# A search over the pressure for a target band gap of SrLa2SnO6 (P2_1/c)

For SrLa2SnO6 (P2_1/c), I determine with PBEsol calculations in GPAW 26.7.0 the pressure at which the band gap comes to 1.89 eV within 0.01 eV. I could only run calculations at 0, 1.5, 3 and 6 GPa, so the answer is restricted to these settings.

At 3 GPa, the first calculation yields 1.93 eV. This is too high, and a single run does not show which direction to take, so I run a second calculation at 1.5 GPa. It gives 1.89 eV. This is close enough to 1.89 eV to meet the tolerance, and I stopped there.